There are 12 crystals of space group P3m1 to choose from. We look for one with a band gap of 1.62 eV, within 0.06 eV, calculating one candidate at a time with PBEsol+D3(BJ) in SIESTA. A separate relaxation with PBEsol supplied the crystal structures. We know the mean atomic mass of all candidates beforehand. It is given in the table.

```
candidate  mean atomic mass (u)
Ga6SbAs5                   76.2
GaAlAs2                    61.6
Cd4HgS5                    81.1
Al5InN6                    27.8
ZnCdTeSe                   96.1
Ga6As5N                    67.2
SiC                        20.0
Ga2InP3                    57.9
Ga2InAs3                   79.8
GaInSb2                   107.0
Ga6As5P                    68.7
InAlN2                     42.5
```

Among crystals of space group P3m1, a higher mean atomic mass has in earlier results mostly gone together with a smaller band gap. The search draws on this tendency. The search starts with Cd4HgS5. The result is 0.73 eV. The value lies below the target. A lower mean atomic mass is called for, and InAlN2, at 42.5 u, gives 0.76 eV. The result falls short of the target. We therefore turn to SiC, whose mean atomic mass of 20.0 u is lower. Its value is 1.88 eV. By a linear estimate from the last two results, the target corresponds to a mean atomic mass near 25.2 u. The closest remaining candidate is Al5InN6 (27.8 u), which yields 1.59 eV. This value is close enough to the target of 1.62 eV. The search among the crystals ends here.